Screening crystals of four elements by net spin moment per atom

Which of 13 crystals of four elements has a net spin moment per atom of 0.91 μB, within 0.04 μB? We calculate the net spin moment per atom for one candidate at a time, using PBEsol in FLEUR MaX-R8.1. For each candidate, the density of states near the Fermi level is already known from earlier calculations. The table shows these values.

| candidate | structure | DOS within 0.2 eV of the Fermi level (states/eV per atom) |
|---|---|---|
| Sr2VReO6 | Fm-3m | 0.420 |
| AlCoCuRh | F-43m | 1.030 |
| Sr2RuSnO6 | I4/m | 0.494 |
| MnFe2CoB2 | Cm | 0.711 |
| VMnSbAs | P3m1 | 0.744 |
| Mn4AlInB4 | Cmmm | 0.688 |
| CoNi2Ir3Si3 | I-4m2 | 1.065 |
| MnCoNi3Pd3 | P-4m2 | 1.087 |
| CoNiPtRu | Pmm2 | 1.247 |
| FeNiPdPt | R3m | 0.996 |
| Cr2Cu2AsP | P4mm | 0.487 |
| Gd2MnFeSi2 | P-4m2 | 1.032 |
| LaCoCuSi2 | I-4m2 | 0.703 |

For crystals of four elements, earlier results show that the density of states near the Fermi level and the net spin moment per atom mostly rise together. So a higher density of states near the Fermi level points to a larger net spin moment per atom. I chose candidates with this in mind.

The first candidate is Cr2Cu2AsP. Its net spin moment per atom comes out as 0.03 μB. The result is below the target. The next candidate should have a higher density of states near the Fermi level. We choose VMnSbAs, at 0.744 states/eV per atom. It gives 0.89 μB. This is within the tolerance of the target. So this is the crystal we were looking for.